## Finding a target minimum direct gap among crystals of three elements

The question is which of 11 crystals of three elements has a minimum direct gap of 0.6 eV, within 0.1 eV. We calculate the minimum direct gap one candidate at a time with PW91 in Quantum ESPRESSO 7.5. The geometries were taken as relaxed with PBEsol, a different method from the one used for these results.

The mean atomic mass of each candidate is already known and is listed below.

```
candidate          mean atomic mass (u)
SiGeO4 (Cmmm)                        27
Zn3PbS4 (P3m1)                       66
ZrHfS4 (P4/nbm)                      66
TiCdAs2 (R3m)                        78
AlBN2 (Pmc2_1)                       16
Sc3In2N5 (I4/mmm)                    43
TiGeO4 (Cmmm)                        31
Cd4HgS5 (P6_3mc)                     81
LiAgH2 (R-3m)                        29
GaAl3As4 (Amm2)                      56
Al2GaP3 (Imm2)                       36
```

Earlier work on crystals of three elements gives a useful rule of thumb: higher mean atomic mass, mostly smaller minimum direct gap. That is what steers the next pick.

First up is SiGeO4, with a minimum direct gap of 3.1 eV.

The result is above target, so a higher mean atomic mass is called for. Zn3PbS4 has 66 u and comes out at 1.3 eV.

From the last two runs, a linear estimate suggests a mean atomic mass near 81 u. Cd4HgS5 is closest among the rest at 81 u, and it comes out at 0.6 eV.

This is the crystal we were looking for, so the search stops after three runs.